In this example, the question is at which biaxial strain in the (001) plane the density of NiSi (P2_13) reaches 6.524 g/cm³, within 0.005 g/cm³. To answer it, we run calculations with LDA in VASP 6.6.1. Before you choose, check which settings are available. The calculations exist only for -1, 0, +1 and +2 %.

Our first try is at 0 %, and it gives 6.587 g/cm³. So far the value is too high. Since stretching a crystal usually lowers its density, the next setting should lie on the side this points to, so we try +1 %. It gives 6.552 g/cm³.

From the last two runs, a linear estimate puts the target at roughly +1.8 %. We take +2 %, the nearest available setting, and obtain 6.521 g/cm³. That is within the tolerance of the target, so the search is finished.